### Locating a wanted mean nearest-neighbour distance among crystals that contain tin

Here the question is which of 11 crystals that contain tin reaches a mean nearest-neighbour distance of 2.093 Å, within 0.040 Å. We answer it by calculating one candidate after another with rev-vdW-DF2 in Quantum ESPRESSO 7.5.

We already know the mean atomic mass of every candidate and list it below.

```
candidate,mean atomic mass (u)
ZrSiSnC (P3m1),62.51
TiSn3Se5S3 (P3m1),74.59
Ca3SnI8 (P3m1),104.51
CdSn3O4 (C2/m),66.57
SrSnBr4 (P4/nmm),87.66
BeSnTeC (R3m),66.83
Sn2O3 (R-3),57.08
BaSnCl4 (R-3m),66.31
Ge2Sn3C (P3m1),85.57
ZnSnO3 (R3m),46.42
SnPbI4 (P2/m),138.92
```

Among crystals that contain tin, a higher mean atomic mass mostly goes with a larger mean nearest-neighbour distance, as earlier results show. The search uses this to pick candidates.

We begin with BaSnCl4 and obtain 3.007 Å. Since the value is too high, the search moves to ZnSnO3, whose mean atomic mass is lower at 46.42 u. Its result is 2.049 Å. A straight line through the last two results puts the target at a mean atomic mass of about 47.33 u. Of the candidates left, Sn2O3 comes nearest with 57.08 u, and it gives 2.105 Å. This meets the target of 2.093 Å, so this crystal is the one sought.